To identify the pressure giving a volume per atom of 23.24 Å³ (tolerance 0.05 Å³) for In2Ag (R3m), we performed PBE calculations in VASP 6.6.1 at several settings. Runs are available at 0, 0.5, 1, 1.5 and 2 GPa and at no other settings.

The initial setting of 0 GPa results in 23.79 Å³. Because pressure lowers the volume per atom, a result that is too high points towards 0.5 GPa. The calculation at that setting gives 23.52 Å³.

From the last two runs, a linear estimate puts the target at approximately 1.02 GPa. At 1 GPa, the closest available setting, the value is 23.26 Å³. This lies within the tolerance, and the search ends here.